Picking one of the crystals of two elements by its minimum direct gap

Take 11 crystals of two elements. We look for a minimum direct gap of 4.198 eV, with a tolerance of 0.300 eV. We calculate one crystal after another with r2SCAN0 in VASP. The atoms were not relaxed in these runs. That step had been done before, with HSE06+D3.

We do know the mean atomic mass of every candidate. The table lists it:

| candidate | mean atomic mass (u) |
|---|---|
| CO2 (Pbcn) | 15 |
| GaSe (R-3m) | 74 |
| Te2C (rutile) | 89 |
| Se2C (rutile) | 57 |
| Se2C (P4_2/mnm) | 57 |
| CO2 (rutile) | 15 |
| GaS (R-3m) | 51 |
| SnS2 (CdI2 type) | 61 |
| SiS2 (CdI2 type) | 31 |
| CO2 (Pnma) | 15 |
| CS2 (rutile) | 25 |

For crystals of two elements, a higher mean atomic mass mostly goes with a smaller minimum direct gap. That is what earlier results show. So it guides which candidate we pick.

The search begins with CO2 (Pbcn). Its minimum direct gap is 9.469 eV.

The value is above the target. Next comes a crystal with a higher mean atomic mass: Se2C (rutile), at 57 u. Its result is 4.162 eV.

That is close enough to the target. This crystal is the one, and it took two runs to find.